**Selection of crystals that contain selenium by minimum direct gap**

PBEsol calculations in VASP 6.6.1 are used to find, among 14 crystals that contain selenium, one with a minimum direct gap of 1.33 eV. A result within 0.09 eV counts as a match. Candidates are calculated one by one.

Below is the formation energy for every candidate. These values were calculated earlier.

| candidate | structure | formation energy (eV/atom) |
|---|---|---|
| Ge4SnTe3Se2 | Cm | −0.18 |
| Zr2Se3S | C2 | −1.01 |
| MgZn3Se4 | P3m1 | −0.79 |
| Zn2Cd2SeS3 | Cm | −0.66 |
| Sr3SeS2 | P-3m1 | −2.15 |
| NaTlSb2Se4 | C2/m | −0.49 |
| Y2SeO2 | I4/mmm | −3.17 |
| ZnSe2O5 | C2/c | −1.01 |
| CdPb4Se5 | I4/mmm | −0.51 |
| Sr3GeSe | P3m1 | −0.87 |
| Al2SeS2 | Imm2 | −0.96 |
| CdPbSe2 | Pmn2_1 | −0.46 |
| TaCu3Se2S2 | Cmm2 | −0.56 |
| Mg3CdSe3S | R3m | −1.09 |

The choice is guided by earlier results for crystals that contain selenium. In these, a higher formation energy mostly comes with a smaller minimum direct gap. The first run is for Sr3SeS2. Its minimum direct gap is 2.61 eV. The result is above the target. The next candidate should have a higher formation energy. Mg3CdSe3S, at −1.09 eV/atom, gives 2.01 eV. Too high. NaTlSb2Se4 is chosen next for its higher formation energy of −0.49 eV/atom. The result is 0.65 eV. Linear estimate from the last two results: formation energy of about −0.79 eV/atom. Nearest remaining candidate: MgZn3Se4, at −0.79 eV/atom. Result: 1.39 eV. This crystal is the match. The search took four runs.